The question is at which biaxial strain in the (0001) plane the mean nearest-neighbour distance of Si3Ge3N8 (P-6) reaches 1.786 Å, within 0.002 Å. I answered it with PBEsol calculations in VASP. You can't pick an arbitrary value here. Runs are possible only at -1.2, 0, +1.2 and +2.4 %.

At 0 % the result is 1.766 Å. At this point the result is too low. The physics helps here: stretching a crystal usually moves its atoms apart. So +1.2 % is the sensible next step, and it returns 1.776 Å. A linear estimate from the last two runs says about +2.4 %. So the next run is at +2.4 %, the nearest available, giving 1.787 Å. That meets the target within the tolerance, and the search ends here.